We seek the pressure that brings the minimum direct gap of SnS2 (Fd-3m) to 1.06 eV, within 0.01 eV, using PBEsol calculations in VASP. Given: calculations can be carried out at 0, 1, 2 and 3 GPa and at no intermediate or further setting.

The first run is at 0 GPa and gives 1.17 eV. Since the first run already sat at an end of the range and came out too high, every remaining candidate lies on one side of it. Next: 2 GPa. Result: 1.10 eV. A straight line through the last two runs reaches the target at about 3.1 GPa. The nearest available setting is 3 GPa, which gives 1.06 eV. This is close enough to the target, and the search ends here after three runs.